To establish the share of Pd replaced by Au at which the volume per atom of Pd (fcc) equaled 15.5 Å³ to within 0.1 Å³, a series of PBE calculations was run in the unnamed code. Only the settings 0, 25, 50, 75 and 100 % were available for the calculations.

The first run, at 50 %, gave 16.6 Å³.

The result exceeded the target. Since one run could not indicate the direction, a further run followed at 75 %, which gave 17.2 Å³.

Drawing a straight line through the last two points gave an estimate of about 4 %. The nearest available setting was 0 %, which gave 15.3 Å³.

Because the target lay between the results at 0 % and 50 %, the search continued at 25 %, which gave 15.9 Å³.

No available setting met the target. The target of 15.5 Å³ lay between the results for 0 % and 25 %, which are neighbouring settings, but neither result fell within the tolerance. The closest was 0 %, with 15.3 Å³. Linear interpolation between the two results placed the target at about 8 %.